The task is to find, among 12 crystals of space group I4_1/amd, one whose effective hole mass is 1.51 mₑ, within 0.09 mₑ. I calculate candidates one by one with PBE in VASP 6.6.1. From earlier calculations, the candidates have the following values of band gap.

| candidate | band gap (eV) |
|---|---|
| NaBiS2 | 0.90 |
| TaBO4 | 3.46 |
| NaReS4 | 0.44 |
| NaBiO2 | 1.07 |
| YAlN2 | 1.16 |
| ZrTiO4 | 3.36 |
| CsReSe4 | 0.57 |
| AgReS4 | 1.30 |
| ZnCr2O4 | 1.35 |
| TiO2 | 2.10 |
| YInN2 | 1.11 |
| YGaN2 | 1.66 |

The choice follows a trend from earlier results for crystals of space group I4_1/amd: a larger band gap mostly comes with a larger effective hole mass.

First comes YInN2. Its effective hole mass is 0.65 mₑ.

The result falls short, so a crystal with a larger band gap comes next. For TiO2 (2.10 eV) I get 1.48 mₑ.

This lies within the tolerance, so the search ends with this crystal after two runs.